Using VASP 6.6.1 with PBEsol, we change the pressure for TiNbRu2 (Heusler) until its mean nearest-neighbour distance lies within 0.0020 Å of 2.6611 Å. You can run the calculation at 0, 5, 10 and 15 GPa, but at no other setting.

A first calculation at 15 GPa yields 2.6307 Å.

The current result is too low. Because pressure usually brings the atoms closer together, the step goes to 5 GPa. It gives 2.6615 Å.

That meets the target 2.6611 Å within the tolerance. Search complete after two runs.

Interpolation between runs puts the exact value of 2.6611 Å at about 5.13 GPa.